Calculations with PBEsol, performed in VASP, are used to locate the biaxial strain in the (001) plane at which AlCdAgTe3 (Cm) has a density of 5.596 g/cm³, within 0.005 g/cm³. Within this study, a crystal can be computed at -0.8, 0, +0.8 and +1.6 % only.

The first run, at +0.8 %, gives 5.522 g/cm³. It is well established that stretching a crystal usually lowers its density. As the current result was too low, the setting -0.8 % was the sensible next choice, and it returned 5.596 g/cm³. With this result inside the tolerance, the search is complete after two runs.